The question here was which of the 10 crystals of space group Cm reaches a volume per atom of 28.7 Å³ to within 0.7 Å³. I used PET-OMAD-S in UPET and calculated the candidates one after the other. I started from the known mean atomic mass of the candidates, listed below.

```
candidate      mean atomic mass (u)
Al5BP6                         27.6
YScAl4N6                       27.2
AlGaInAs3                      72.7
Sc4Zn4Cd2PdPt                  80.6
YScIn4N6                       56.4
AlGa2Sb3                       88.6
Cd6HgTe6Se                    122.8
Ti3TaAl8                       45.0
Al3Sb2P                        59.2
TaNb3VN5                       58.1
```

For crystals of space group Cm, earlier results suggest that the volume per atom is mostly larger when the mean atomic mass is higher. I used this rule to pick candidates.

My first calculation was for Sc4Zn4Cd2PdPt, with a result of 17.3 Å³. This was too low, so I chose a crystal with a higher mean atomic mass next: Cd6HgTe6Se, whose mean atomic mass is 122.8 u. It gave 33.4 Å³. This was too high, so I chose a crystal with a lower mean atomic mass next: AlGa2Sb3, whose mean atomic mass is 88.6 u. It gave 28.7 Å³. So this is the crystal I was searching for, and I stopped at this point.